**Screening crystals of the WC type by volume per atom**

We look for a crystal with a volume per atom of 8.2 Å³ within 0.6 Å³ among 12 crystals of the WC type. Each candidate gets its own r2SCAN calculation in VASP.

For each candidate, the mean atomic mass is already known:

| candidate | mean atomic mass (u) |
|---|---|
| AlSn | 72.8 |
| TiAu | 122.4 |
| MoP | 63.5 |
| MoSn | 107.3 |
| TiO | 31.9 |
| AgAu | 152.4 |
| CrN | 33.0 |
| CuPb | 135.4 |
| CaI | 83.5 |
| WC | 97.9 |
| MnZn | 60.2 |
| PdTe | 117.0 |

To choose candidates, we use a trend from earlier results: among crystals of the WC type, a higher mean atomic mass mostly comes with a larger volume per atom.

1. The first candidate is WC, and its volume per atom comes out as 10.5 Å³.
2. That is too high, so we take a crystal with a lower mean atomic mass: CaI, with 83.5 u. It gives 33.5 Å³.
3. Contrary to the rule, CaI lands further from the target, so other factors besides the mean atomic mass matter. We continue. Since the value is too high, we choose CrN, with a lower mean atomic mass of 33.0 u, and obtain 8.0 Å³.

CrN meets the target with 8.0 Å³, after three runs.